BaSe (rock salt): finding the share of Ba replaced by Pb that gives the wanted longitudinal speed of sound

The task is to find the share of Ba replaced by Pb that brings the longitudinal speed of sound of BaSe (rock salt) to 3.73 km/s, within 0.02 km/s. Calculations with PBEsol in Quantum ESPRESSO answer it. At present the workflow accepts just the settings 0, 25, 50, 75 and 100 %.

The first run, at 50 %, gives 3.41 km/s.

We are below the target, but one result cannot show the direction. A second run at 0 % gives 3.73 km/s.

The value is close enough to 3.73 km/s, so no further runs follow.